For KLiTa2O6 (R3), we look for the biaxial strain in the (0001) plane that gives a mean nearest-neighbour distance of 2.015 Å within 0.001 Å, using PBE calculations in VASP. The setup permits runs at -2.4, -1.2, 0, +1.2 and +2.4 %. No intermediate or further settings enter the calculation.

Starting at +2.4 %, we find 2.032 Å.

So far the value is too high. We know that stretching a crystal usually moves its atoms apart. The next run therefore uses +1.2 % and returns 2.029 Å.

Since the last step helps but does not reach the target, we move on to 0 % and find 2.024 Å.

From a linear estimate through the last two points, the target lies at about -2.2 %. At the nearest setting, -2.4 %, we find 2.015 Å.

The value falls within the tolerance. We stop the search.

The table that follows gives the complete list of runs, ordered as we perform them.

| strain (%) | mean nearest-neighbour distance (Å) |
|---|---|
| 2.4 | 2.032 |
| 1.2 | 2.029 |
| 0 | 2.024 |
| -2.4 | 2.015 |